Which of 9 crystals that contain lead has a mean nearest-neighbour distance of 2.084 Å, within 0.040 Å? The mean nearest-neighbour distance is computed one candidate at a time with PET-OMAD-S+D3(BJ) in UPET 0.3.1. Each candidate's mean atomic mass is known in advance:

```
candidate                   mean atomic mass (u)
CsPbCl3 (cubic perovskite)                 89.29
Cs2Pb2Br3Cl3 (Fmmm)                       102.63
PbBi4Te7 (P-3m1)                          161.36
LaTa3Pb3O12 (R3m)                          78.70
Cs2SnPbI6 (Pmc2_1)                        135.31
PbZrO3 (Amm2)                              69.28
CdPbTeSe (P3m1)                           131.55
Si7PbC8 (Pm)                               31.24
PbZrO3 (P4mm)                              69.28
```

For crystals that contain lead, previous calculations show mean atomic mass and mean nearest-neighbour distance mostly rising together: a higher mean atomic mass, a larger mean nearest-neighbour distance. The choice follows from that.

PbBi4Te7 goes first and gives a mean nearest-neighbour distance of 3.078 Å. Too high. A lower mean atomic mass should help, so CsPbCl3 (89.29 u) comes next and yields 3.006 Å. Since the value is too high, the next candidate is Si7PbC8, whose mean atomic mass is lower (31.24 u). Result: 1.889 Å. Too low. A higher mean atomic mass should help, so the next candidate is PbZrO3 (Amm2), with a mean atomic mass of 69.28 u. It gives 2.090 Å. That is the one, so no further candidates need to be checked.